### Selecting one of the crystals of space group P-1 by its minimum direct gap

Among 8 crystals of space group P-1, I looked for one with a minimum direct gap of 4.775 eV within 0.200 eV, calculating the minimum direct gap with mBJ in VASP 6.6.1 for one candidate at a time. All calculations start from structures that I relaxed previously with PBEsol.

I list below the mean atomic mass of each candidate, which is known in advance.

\begin{tabular}{lr}
\hline
candidate & mean atomic mass (u) \\
\hline
Na4GeO4 & 25.40 \\
Ag4TeO5 & 63.91 \\
Li2TiZnH8 & 11.27 \\
K2SnSe3 & 72.30 \\
Na4SnO4 & 30.52 \\
Na4PbO4 & 40.35 \\
Tl2SnSe3 & 127.40 \\
Al2SiO5 & 20.26 \\
\hline
\end{tabular}

I chose candidates using a trend seen in earlier results for crystals of space group P-1: those with a higher mean atomic mass mostly have a smaller minimum direct gap.

The first candidate was K2SnSe3, for which I obtained a minimum direct gap of 2.646 eV. That is too low. Moving to a lower mean atomic mass, I calculated Na4PbO4, whose mean atomic mass is 40.35 u, and found 3.412 eV. The result lies below the target, which calls for a lower mean atomic mass. I took Al2SiO5, at 20.26 u, and its calculation gave 7.613 eV. Drawing a straight line through the two most recent points, I expect the target at a mean atomic mass of roughly 33.83 u. I therefore calculated Na4SnO4, whose mean atomic mass of 30.52 u is the closest left, and obtained 4.911 eV. With this result inside the tolerance, I identified this crystal as the one sought.